Among 11 crystals of four elements, a crystal with a formation energy of −2.437 eV/atom, within 0.100 eV/atom, is sought. Calculations with r2SCAN in the unnamed plane-wave code are carried out for one candidate after another. The following table gives the known mean atomic mass of each candidate.

| candidate | structure | mean atomic mass (u) |
|---|---|---|
| HfTaNb2N4 | P4mm | 75 |
| GdY3Ti4O12 | Pm | 40 |
| Ga6As3PN2 | P31m | 59 |
| CsHgMoS4 | F-43m | 80 |
| Sr2GaSbO6 | P4/mmm | 46 |
| Sr2NbPbO6 | P4mm | 57 |
| Pd2Pt2SiGe | Cm | 117 |
| Sc4AlGaN6 | C2/m | 30 |
| In6SbAs3P2 | P3m1 | 91 |
| Sr2ScNbO6 | Fm-3m | 41 |
| TaNi6Ir2Si3 | Pm | 83 |

Earlier results for crystals of four elements show that those with a higher mean atomic mass mostly have a higher formation energy. This was used to guide the choice of candidates.

The search begins with TaNi6Ir2Si3, which gives −0.451 eV/atom. Since the value is too high, a candidate with a lower mean atomic mass is chosen. GdY3Ti4O12 (40 u) gives −3.527 eV/atom. The straight line through the two latest results indicates a mean atomic mass of about 55 u. Among those left, Sr2NbPbO6, at 57 u, is nearest. It yields −2.504 eV/atom. The target −2.437 eV/atom is thereby met, so this crystal was taken as the one looked for.